### Selecting from films that contain tellurium a crystal of given electron affinity

Which of 12 films that contain tellurium attains an electron affinity of 4.09 eV, within a tolerance of 0.06 eV? Candidates are calculated in turn, at the r2SCAN level in VASP.

Previous calculations provide the band gap for all of the candidates. These values are given below.

```
candidate          crystal structure    film  band gap (eV)
GeSn4Te4Se(11-20)                R3m   4.3 Å           1.12
Cd2TeSe(100)                  P4/nmm   4.2 Å           0.97
Na2TeO3(100)                    Pma2  15.9 Å           2.94
TeO2(101)                   P4_12_12  12.2 Å           3.05
B2Te5(100)                      I4/m   7.6 Å           1.04
CdHg2Te2Se(11-20)               P3m1   6.9 Å           1.26
AuTeI(001)                    P2_1/c  10.7 Å           1.26
ZnAlSbTe(11-20)                  R3m   4.3 Å           2.12
Zn3TeSeS(100)                   Imm2   8.1 Å           2.01
ZnCd4Te5(11-20)                  R3m   9.1 Å           1.90
MgZnTe2(11-20)                  P3m1   4.4 Å           3.36
ZnHg2Te3(010)                   Imm2  13.8 Å           0.91
```

The choice is guided by earlier results for films that contain tellurium, in which the electron affinity is mostly smaller where the band gap is larger.

Starting with TeO2(101), one obtains an electron affinity of 3.29 eV. To raise the result, a candidate with a smaller band gap is needed, and ZnAlSbTe(11-20) (2.12 eV) is calculated next, giving 3.38 eV. This is too low, so a crystal with a smaller band gap is taken next: CdHg2Te2Se(11-20), whose band gap is 1.26 eV. It gives 4.05 eV. This is the crystal that was looked for, and no further candidates need be examined.